## Volume per atom of Y2Sc3In3N8 (Pmm2) tuned by share of In replaced by Al

Task: find the share of In replaced by Al at which the volume per atom of Y2Sc3In3N8 (Pmm2) reached 11.382 Å³, within 0.080 Å³. Calculations were run with PBE in VASP 6.6.1. The runs were limited to 0, 33.3, 66.7 and 100 %. No other settings were possible.

Started at 0 %. Result: 12.934 Å³. The result of the first run, made at an end of the range of settings, was too high. That left only the settings on one side. 66.7 % was tried next and gave 11.896 Å³. Fitting a straight line to the last two runs gave about 100 %. The closest setting on hand, 100 %, was run next and gave 11.368 Å³. The result lay within the tolerance, so the search stopped there.